To find the biaxial strain in the (100) plane for which the density of MgZnH4O4 (P2/m) is 3.331 g/cm³ (within 0.010 g/cm³), I ran a series of PBE+D3(BJ) calculations in VASP. Only -2.4, -1.2, 0, +1.2 and +2.4 % can be used as settings.

Starting at -2.4 %, I obtain 3.388 g/cm³. The value so far is too high. Since stretching a crystal usually lowers its density, I moved to -1.2 %, which gave 3.327 g/cm³.

This is within the tolerance of the target, so I stopped the search here. By interpolation between the runs, the value of exactly 3.331 g/cm³ corresponds to roughly -1.28 %.